## SnO (P4/nmm): finding the biaxial strain in the (001) plane that gives a chosen density

I looked for the biaxial strain in the (001) plane at which the density of SnO (P4/nmm) hits 6.42 g/cm³ (tolerance 0.02 g/cm³), using r2SCAN+D3(BJ) in VASP. Runs are only available at -2, -1, 0, +1 and +2 %.

First run at +2 %, result 6.33 g/cm³.

Stretching a crystal usually lowers its density. With the current value too low, that points to 0 %, and the run there gives 6.49 g/cm³.

A straight line through the last two runs reaches the target at about +0.9 %. The nearest available setting is +1 %, which gives 6.41 g/cm³.

This is within the tolerance, and the search is done.